**Data on Te (P3_121): share of Te replaced by Se and the resulting maximum zone-centre vibration frequency**

Runs with rVV10 in the unnamed plane-wave code are used to find the share of Te replaced by Se at which Te (P3_121) has a maximum zone-centre vibration frequency of 132 cm⁻¹, to within 4 cm⁻¹. Calculations are available only at the following settings: 0, 33.3, 50, 91.7 and 100 %.

The first setting tried is 100 %, and the value there is 217 cm⁻¹.

With the first value too high at an end of the available range, all remaining settings lie on one side of it. Next comes 50 %, at which the result is 178 cm⁻¹.

The change was in the right direction but too small. Going on to 33.3 % gives 163 cm⁻¹.

The last step went the right way but not far enough, so the next run is at 0 %. It gives 134 cm⁻¹.

That is close enough to 132 cm⁻¹, and no further runs are made. In total four runs were needed.